Birefringence of Al2SeS (P-6m2) as a function of biaxial strain in the (0001) plane

We asked at which biaxial strain in the (0001) plane the birefringence of Al2SeS (P-6m2) reaches -0.3592, to within 0.0010, and answered this with PBE+D3(BJ) calculations in VASP. Runs could be performed only at -2.25, -1.5, -0.75 and 0 %.

Starting at 0 %, we obtain -0.3324.

Because the first run was made at an extreme setting and its value came out too high, the search can move in one direction only. With -0.75 %, the result is -0.3416.

A straight line through the last two runs reaches the target at about -2.18 %. The nearest available setting is -2.25 %, which gives -0.3595.

This value is close enough to the target of -0.3592, and no further runs are needed.